## Adjusting the biaxial strain in the (0001) plane until GaInAs2 (R3m) has the required mean nearest-neighbour distance

Goal: find the biaxial strain in the (0001) plane at which GaInAs2 (R3m) has a mean nearest-neighbour distance of 2.533 Å (±0.001 Å). All runs used PBE in GPAW. Runs are only available at -1.5, -1, -0.5 and 0 %.

A first run at 0 % gives 2.542 Å. The value is too high, and since stretching a crystal usually moves its atoms apart, the next run uses -0.5 %. It gives 2.538 Å.

The last two runs, joined by a straight line, put the target near -1.12 %. The closest available, -1 %, gives 2.533 Å. This is within the tolerance, and the search is done.